# Crystals that contain aluminium: looking for a given band gap

We are looking for a crystal among 13 crystals that contain aluminium whose band gap is 2.6 eV, give or take 0.1 eV. Each candidate is calculated separately with PW91 in VASP 6.6.1. The crystal structures had been relaxed with PBEsol before these calculations. The table below lists the mean atomic mass of each candidate, which is already known.

```
candidate              mean atomic mass (u)
AlGaIn6N8 (Cm)                           56
AlIn5Pd3 (P3m1)                         102
La2YAlO6 (P4/mmm)                        49
Nb4Zn2Al6AgSi3 (Pmm2)                    54
AlGaAsN (P3m1)                           46
GaAl3N4 (P-43m)                          26
AlB2N3 (I-4m2)                           15
Al6SbAs3P2 (P31m)                        48
Al6FeMo (C2/m)                           39
Nb4Al6Ag3Si3 (Pmm2)                      59
AlBSbAs (R3m)                            59
AlInO3 (R32)                             38
Al2Pt9Ge (P4/mmm)                       157
```

Within crystals that contain aluminium, earlier results link the two properties. Crystals with a higher mean atomic mass mostly have a smaller band gap, and we pick the next candidate with this in mind.

Our first candidate, AlGaIn6N8, gives a band gap of 0.5 eV. Too low. We pick AlB2N3, whose mean atomic mass is lower at 15 u, and obtain 3.2 eV. From a straight line through the last two results, the target should sit at a mean atomic mass of about 24 u. GaAl3N4, with 26 u, is the nearest remaining candidate and gives 3.5 eV. The result for GaAl3N4 breaks the rule of thumb, a reminder that the mean atomic mass is not the only factor. The search continues. We are above the target. The next crystal, La2YAlO6, has a higher mean atomic mass (49 u) and gives 1.8 eV. A straight line through the last two results puts the target at a mean atomic mass of about 38 u. Among the remaining candidates, AlInO3 comes nearest (38 u), and it gives 2.6 eV. This is the one we were looking for, found after five runs.